Question: at which share of S replaced by Se does the lattice parameter a of ZnS (zinc blende) reach 5.422 Å, within 0.010 Å? Calculations with PBEsol in GPAW answer it. Runs are possible only at 0, 25, 50 and 100 %.

The first try uses 100 % and yields 5.631 Å.

The first run sits at an end of the available range, and its value is too high. This leaves settings on one side only. The next run uses 25 % and gives 5.424 Å.

That is within the tolerance. The search ends after two runs.